Finding the pressure that gives ReWS4 (P-6m2) its wanted density

At which pressure does the density of ReWS4 (P-6m2) reach 8.089 g/cm³, within 0.030 g/cm³? Calculations with rev-vdW-DF2 in VASP answer this. Only the settings 0, 1, 2, 3 and 4 GPa are available for a run, and the search stays within them.

The search begins at 0 GPa, which gives 7.736 g/cm³. So far the value is too low. We know that pressure raises the density. This points to 2 GPa as the next setting, and it yields 8.069 g/cm³. This lies within the tolerance, so the search stops after two runs.